Which of 15 crystals of space group P3m1 has a maximum zone-centre phonon frequency without LO shift of 894.6 cm⁻¹, within 20.0 cm⁻¹? The maximum zone-centre phonon frequency without LO shift is calculated for one candidate at a time with r2SCAN in the unnamed plane-wave code.

The volume per atom of each candidate is known from earlier calculations and is listed in the following table.

| candidate | volume per atom (Å³) |
|---|---|
| SiSnC2 | 13.108 |
| Al3Ga3AsP5 | 20.801 |
| AlIn5As2P4 | 26.049 |
| Al2In4As5P | 26.078 |
| Ga2PN | 15.600 |
| NbSi4C5 | 11.145 |
| SiGe4Sn | 24.244 |
| InAgAuSb | 23.111 |
| Hg4Te2SeS | 31.570 |
| Si5Ge | 20.538 |
| TiTaMoP3 | 15.177 |
| Mg3TeS2 | 26.034 |
| Ga3InSb4 | 30.432 |
| AlGaSbAs | 25.896 |
| BSbP2 | 20.332 |

Earlier results for crystals of space group P3m1 show a tendency for the maximum zone-centre phonon frequency without LO shift to be lower when the volume per atom is larger. This is used to guide the selection.

The first candidate is Mg3TeS2, with a maximum zone-centre phonon frequency without LO shift of 376.7 cm⁻¹. With the result below the target, we continue with NbSi4C5, whose volume per atom is smaller at 11.145 Å³. It gives 882.9 cm⁻¹. This crystal matches the target of 894.6 cm⁻¹ within the tolerance and is the one that was looked for.